For Bi2SeO2 (I4/mmm), the minimum optical phonon frequency is to be brought to 41.8 cm⁻¹, within 1.0 cm⁻¹, by choosing the strain along [001] under uniaxial stress. Calculations with PBEsol in VASP 6.6.1 at different settings settle the question. Calculations are available only at 0, +1.5, +3 and +4.5 %, so the answer has to be chosen from among these settings.

The search opens with a run at 0 %, which gives 54.8 cm⁻¹.

We started at one end of the available settings, and the value there is too high. Only the settings on the opposite side can help, so the next run uses +3 % and yields 42.4 cm⁻¹.

The result agrees with 41.8 cm⁻¹ to within the tolerance, and no further runs are needed.